This search looks among 8 crystals of two elements for one with a density of 3.726 g/cm³, within 0.200 g/cm³. Candidates are calculated one by one with LDA in VASP. All candidates have a known mean atomic mass. The table gives these values.

```
candidate            mean atomic mass (u)
WB (Cmcm)                           97.33
Ti3Al5 (Pmmm)                       34.81
CaS (rock salt)                     36.07
Be5Au (F-43m)                       40.34
MoS2 (P6_3/mmc)                     53.36
PdSb2 (Pa-3)                       116.65
NbSi2 (P6_422)                      49.69
ZrMo2 (cubic Laves)                 94.37
```

Among crystals of two elements, a higher mean atomic mass mostly goes with a higher density. This follows from earlier results and guides the search. The first candidate is NbSi2. Its density comes out at 5.827 g/cm³. This is too high, so the next candidate has a lower mean atomic mass: Ti3Al5, with 34.81 u. It gives 3.803 g/cm³. The value fits the target within the tolerance. The search ends after two runs.